## Which of the crystals of space group Fm-3m reaches the wanted Young's modulus

The question here is which of 13 crystals of space group Fm-3m has a Young's modulus of 92.70 GPa, within 8.00 GPa. The Young's modulus is calculated for one candidate at a time with PET-OMat-S in UPET 0.3.1. Each candidate's volume per atom has been calculated before, and the table below summarizes these results.

```
candidate	volume per atom (Å³)
NbMo3	16.33
Au7Pd	17.57
ZrNiF6	16.48
Ni7Sb	11.83
AgPt7	15.74
SrLaNi2S6	19.00
La2TiFeO6	12.02
Rb2SiF6	17.69
Ba2TiSnO6	13.90
Cs2NaBiF6	20.34
Co7W	11.32
Ca2NiMoO6	11.98
TaRuPb2O6	13.10
```

For crystals of space group Fm-3m, a larger volume per atom has mostly been found together with a lower Young's modulus in earlier results. The search uses this to decide which candidate to calculate next. Starting the search, Au7Pd is calculated first and gives 41.95 GPa. Since the result lies below the target, a crystal with a smaller volume per atom is taken next: NbMo3, at 16.33 Å³, which gives 244.18 GPa. This is too high, so the next candidate should have a larger volume per atom. The choice is ZrNiF6, whose volume per atom is 16.48 Å³, and it gives 93.92 GPa. This crystal is therefore the one the search was looking for, and the search ends after three runs.